We now seek, among 12 crystals that contain iridium, a crystal with a longitudinal speed of sound of 4.278 km/s, allowing 0.080 km/s. The longitudinal speed of sound is obtained with SevenNet-l3i5 in SevenNet 0.13.0 for one candidate after another.

The table below gives the mean atomic mass of each candidate, which is known beforehand.

```
candidate,mean atomic mass (u)
AgPt2Ir (C2/m),172.56
Ti2MnIr (P4/mmm),85.72
Cu2AgIr (C2/m),106.80
CuPtIrRu (P4mm),137.98
Mn2HgIr4Ge (R-3m),144.00
CuIr (P4/mmm),127.88
CoIrSiGe (P2_1),87.97
Ni3IrSi3Ge (Pm),65.65
TiCoNiIr (Pmmm),89.43
CdFeIrPb (P4mm),141.92
FeCo12Ir (R-3),68.23
TiCoIrSi2 (Cmme),71.04
```

For crystals that contain iridium, previous results indicate that the mean atomic mass and the longitudinal speed of sound tend to move in opposite directions, those with a higher mean atomic mass mostly having a lower longitudinal speed of sound. We use this to pick candidates.

For TiCoNiIr, the first candidate, the calculation gives a longitudinal speed of sound of 4.897 km/s.

To bring the value down, we move to a higher mean atomic mass and take Cu2AgIr, at 106.80 u. The calculation gives 4.236 km/s.

Its result lies within the tolerance of the target, so this is the crystal sought, found after two runs.